This search covers 14 crystals that contain barium. The target effective hole mass is 1.23 mₑ, with a tolerance of 0.08 mₑ. One candidate at a time is calculated with r2SCAN, using VASP. The following table lists the band gap of the candidates. Each value is taken from earlier calculations.

```
candidate    structure  band gap (eV)
BaZrO3            I4/m          3.720
Ba3GeSe4        P4/mmm          1.419
BaBrF           P4/nmm          5.407
BaSrTiSnO6        Pmmm          3.165
Ba2GeTeSe2S         Pm          1.560
BaSrHgP2        Cmc2_1          0.688
BaHI            P4/nmm          3.176
BaTi3Pb2O9        Cmmm          2.036
Ba2CuAg3O4        C2/m          1.982
Ba4BiPO           I4mm          0.897
BaZrAl2O6       P2_1/c          4.624
BaTiPbO4          I4mm          1.973
Ba2GaOsO6        Fm-3m          0.760
BaCaScNbO6          R3          3.678
```

Within crystals that contain barium, crystals with a larger band gap mostly show a larger effective hole mass. This comes from earlier results. It guides which candidate we try.

The first candidate is BaCaScNbO6. Its effective hole mass comes out at 3.25 mₑ.

This result is too high. A crystal with a smaller band gap is tried next. That is BaSrHgP2, with a band gap of 0.688 eV. It gives 0.30 mₑ.

A straight line through the last two results puts the target at a band gap of about 1.631 eV. Among the remaining candidates, Ba2GeTeSe2S comes nearest, at 1.560 eV. It gives 0.58 mₑ.

The value is too low. We therefore choose a crystal with a larger band gap. That crystal is BaSrTiSnO6, with 3.165 eV. It gives 1.20 mₑ.

The value meets the target of 1.23 mₑ. The search ends with this crystal.